The task: find the pressure at which AlB2N3 (C2/m) has a band gap of 2.786 eV, to within 0.008 eV. Each run is a rev-vdW-DF2 calculation in Quantum ESPRESSO 7.5. Only the settings 0, 0.5, 1 and 1.5 GPa are available for runs.

We start at 0 GPa and get 2.886 eV. The first result, taken at an end of the range, was too high. That leaves settings on one side only, so we go on with 0.5 GPa, which yields 2.868 eV.

That step went the right way but not far enough, so we go on to 1 GPa. It gives 2.789 eV. The result is within the tolerance, so no more runs are needed. The search took three runs.